Out of 15 crystals of space group Amm2, I wanted one whose volume per atom came to 11.6 Å³ within 0.4 Å³. I ran PBE+U calculations in VASP 6.6.1, one candidate after another. The table below gives the known mean atomic mass of each candidate.

| candidate | mean atomic mass (u) |
|---|---|
| Ba3LaCr2O8 | 55.9 |
| Sr3NdMn2O8 | 46.1 |
| V3CrO6F2 | 28.2 |
| Sr3LaCr2O8 | 45.3 |
| Ca3LaCr2O8 | 35.1 |
| SrV6O16 | 28.2 |
| CaMn2PbO6 | 45.3 |
| LiGd4Mg3Cd4 | 96.5 |
| V5FeO9F3 | 28.4 |
| V8Cr2O15F5 | 28.2 |
| La3GdCu5As8 | 87.7 |
| Cs3CrCuO4 | 64.3 |
| NaV6O15F | 25.5 |
| SrLa3Ni2O8 | 53.6 |
| K4ZnFe3F12 | 30.9 |

In earlier results for crystals of space group Amm2, the volume per atom was mostly larger when the mean atomic mass was higher, which I used to pick the next candidate.

The first candidate was La3GdCu5As8, and its volume per atom came out as 20.0 Å³. That was too high, so I took a crystal with a lower mean atomic mass next: CaMn2PbO6, with a mean atomic mass of 45.3 u. It gave 12.1 Å³. Too high, so I moved to a lower mean atomic mass and tried K4ZnFe3F12, whose mean atomic mass is 30.9 u. The result was 14.6 Å³. The step to K4ZnFe3F12 led away from the target, against expectation, so the mean atomic mass did not tell the whole story. The search continued. Since the value was too high, I went for NaV6O15F, with a lower mean atomic mass of 25.5 u. It came out at 11.5 Å³. The result was within the tolerance, so the search among the crystals ended here after four runs.